The question here is at which biaxial strain in the (100) plane the band gap of BaSn2PbO6 (Amm2) reaches 1.689 eV, within 0.040 eV. Calculations with PBEsol in ABINIT 10.8.3 are used to answer it. Calculations are available only at the following settings: -4.5, -3, -1.5 and 0 %.

We begin at -3 % and obtain 1.424 eV. The value is below the target, but a single run does not show the direction, so we try -4.5 % next and obtain 1.690 eV. Since this agrees with 1.689 eV within the tolerance, the search is complete after two runs. Interpolated between the runs, the setting for exactly 1.689 eV is about -4.49 %.